Screening crystals that contain germanium for a target density of states near the Fermi level

Which of 8 crystals that contain germanium has a density of states near the Fermi level of 0.52 states/eV per atom, within 0.02 states/eV per atom? The density of states near the Fermi level is calculated with PBEsol+SOC in VASP 6.6.1, one candidate at a time. The geometry of each crystal was taken from a previous relaxation with PBE.

Each candidate's mean atomic mass is already available, as the table shows.

\begin{tabular}{lrr}
\hline
candidate & structure & mean atomic mass (u) \\
\hline
ZrPtGe2 & Pmn2\_1 & 108 \\
LaGePb & P-6m2 & 140 \\
Pt2SiGe & P4/mmm & 123 \\
SiGe & I-4m2 & 50 \\
Ge3Sn & P3m1 & 84 \\
Ge9Pb & Imm2 & 86 \\
LaCdGe & P-6m2 & 108 \\
LaPd2Ge2 & I4/mmm & 99 \\
\hline
\end{tabular}

In crystals that contain germanium, as earlier results show, the density of states near the Fermi level is mostly higher where the mean atomic mass is higher. This points to which candidate to take.

1. The first candidate is LaGePb, with a density of states near the Fermi level of 0.61 states/eV per atom.
2. Since the value is too high, we choose Pt2SiGe, whose mean atomic mass is lower, at 123 u. Its result is 0.52 states/eV per atom.

This crystal meets the target of 0.52 states/eV per atom within the tolerance, so it is the one we wanted.